At which strain along [001] under uniaxial stress does the minimum direct gap of Sb2AsPO10 (C2) come to 3.78 eV, within 0.02 eV? I tried to answer this with HSE06@PBE calculations in GPAW 26.7.0. Before these calculations, I had relaxed the crystal structures with PBE. I could only run the calculations at -1.5, -0.75, 0, +0.75 and +1.5 %, so the answer has to come from those settings.

The first calculation, at 0 %, comes out at 3.83 eV.

The value is above the target. With only one point I cannot yet tell the direction, so my second run is at +0.75 %, giving 3.74 eV.

In the end no setting did the job. 0 % and +0.75 % are neighbours in the range, and the target of 3.78 eV lies between their results, but neither lands within the tolerance. The closer of the two is +0.75 %, with 3.74 eV. A straight line between them would reach the target at about +0.42 %.